Which pressure gives Ba2NbBiO6 (P4/mmm) a volume per atom of 14.47 Å³, allowing 0.08 Å³? The answer comes from calculations with PBE, run in GPAW. Runs can only be done at 0, 4, 8, 12 and 16 GPa. Nothing in between is available.

A first run at 0 GPa gives a value of 16.17 Å³. The value so far is too high. Since pressure lowers the volume per atom, the next run moves to 4 GPa, which gives 15.67 Å³. The linear estimate from the last two runs puts the target near 13.6 GPa. We run at 12 GPa, the closest setting, and obtain 14.84 Å³. From a linear estimate through the last two points, the target lies near 15.6 GPa. The closest available setting, 16 GPa, yields 14.49 Å³. This lies within the tolerance, and the search ends.